# A screen of films that contain magnesium by electron affinity

The runs below search 14 films that contain magnesium for one whose electron affinity is 4.083 eV, allowing 0.070 eV either way. Each run covers one candidate and uses revPBE in GPAW. The calculations use structures that had first been relaxed with PBE.

Earlier calculations give the band gap for every candidate, as shown in the following table.

```
candidate,crystal structure,film,band gap (eV)
Mg2Zn8S5O5(11-20),–,"8 Å, O at the surface",1.8
MgPbSeS(11-20),R3m,8.1 Å,2.0
MgSiN2(100),Pna2_1,13.3 Å,2.3
MgSnBi2(11-20),R3m,4.8 Å,0.7
Mg2Sn(111),antifluorite,3.9 Å,0.3
MgZnO2(11-20),P3m1,8.2 Å,2.2
MgHgS2(11-20),R3m,6.2 Å,1.8
MgZn4S5(11-20),–,"8 Å, S at the surface",2.8
Mg3ZnO4(100),I4/mmm,10.7 Å,2.4
MgCd2Se3(10-10),P6_3mc,7.5 Å,1.7
Mg2Zn8Se5S5(11-20),–,"8 Å, Se at the surface",2.6
Mg2Zn8Te5S5(11-20),–,"8 Å, Te at the surface",2.4
SrMgS2(001),–,"12 Å, Mg at the surface",1.9
MgSiO3(001),C2/c,7.4 Å,2.6
```

Among films that contain magnesium, earlier results suggest that the electron affinity mostly falls as the band gap rises. The search uses this to choose the next candidate.

The search starts with MgZnO2(11-20), whose electron affinity turns out to be 3.402 eV. To bring the result up, the search picks a crystal with a smaller band gap: MgCd2Se3(10-10) (1.7 eV). It gives 4.064 eV. This crystal meets the target of 4.083 eV, which ends the search.